To find a crystal among 16 crystals that contain tungsten with a formation energy of -2.0738 eV/atom (within 0.0400 eV/atom), I calculated candidates one at a time using PBE+D3(BJ) in VASP 6.6.1.

Here is the volume per atom for each candidate, taken from earlier calculations:

| candidate | volume per atom (Å³) |
|---|---|
| WS3 (ReO3 type) | 25.13 |
| WPbSe2N2 (P4mm) | 19.69 |
| ReWMo2S8 (P-6m2) | 17.18 |
| Nb2W2Se7S (Pm) | 20.16 |
| ZrWTe4 (P2_1/m) | 26.58 |
| NbWTeS3 (Pmm2) | 19.67 |
| Re2WSnTe8 (Pm) | 25.38 |
| WSnSe4 (P-6m2) | 22.33 |
| WSnS4 (P2_1/m) | 20.05 |
| Nb2W2Se5S3 (P3m1) | 19.56 |
| WTeSe (P-3m1) | 21.98 |
| W2Mo2Te3S5 (Cm) | 20.80 |
| PtWS4 (P2/m) | 18.28 |
| WMoTe4 (Pmn2_1) | 24.47 |
| WMo2Se2S4 (Cm) | 18.10 |
| NbWO4 (P-6m2) | 11.89 |

To pick the next candidate, it helps that earlier results for crystals that contain tungsten show the formation energy mostly rising with the volume per atom: a larger volume per atom tends to mean a higher formation energy.

For PtWS4, the first candidate, the calculation gives -0.3973 eV/atom. To bring the value down, NbWO4 is next, as its volume per atom is smaller (11.89 Å³). The result is -2.0604 eV/atom. Close enough: this is the crystal that was wanted.